We search 14 crystals of two elements for a c-axis Drude plasma energy of 6.74 eV, within 0.30 eV. Each candidate needs its own calculation. These use PBE in SIESTA 5.4.2.

For each candidate, the Fermi velocity is already known from previous calculations. The table collects them.

| candidate | structure | mean Fermi velocity (×10⁵ m/s) |
|---|---|---|
| IrRu | WC type | 5.08 |
| NiCu | WC type | 3.28 |
| Ca2N | R-3m | 4.82 |
| LiIr | WC type | 4.16 |
| CaLa | P4/mmm | 3.15 |
| LiAg | R-3m | 10.27 |
| Ti2Cd | I4/mmm | 2.70 |
| LiTi2 | I4/mmm | 2.90 |
| MoSb | WC type | 4.94 |
| PdPt | P4/mmm | 3.11 |
| AuPt | P4/mmm | 4.80 |
| RuMo | R-3m | 5.52 |
| NbIr | P4/mmm | 6.06 |
| MoC | WC type | 5.51 |

Earlier results for crystals of two elements show a trend. Those with a higher Fermi velocity mostly have a higher c-axis Drude plasma energy. We use this to choose the next candidate.

1. We start with LiIr. The result is 0.57 eV.
2. The result is below the target. The next candidate should have a higher Fermi velocity. We take LiAg, whose Fermi velocity is 10.27 ×10⁵ m/s. It gives 6.75 eV.

The value agrees with 6.74 eV within the tolerance. So this crystal is the one we wanted.